The target is a mean nearest-neighbour distance of 1.965 Å for MgCu2O3 (Pmmn), within 0.002 Å. The corresponding thickness of a film with (010) faces is located by a sequence of PBE calculations in VASP. Calculations can be carried out only at 4.8, 9.5, 14.3 and 19 Å.

A first calculation at 4.8 Å gives 2.033 Å. The search began at an extreme of the available settings. The value obtained there was too high, which leaves only settings on one side. Of these, 9.5 Å is taken next and gives 1.966 Å. The result is within the tolerance, so the search is complete after two runs.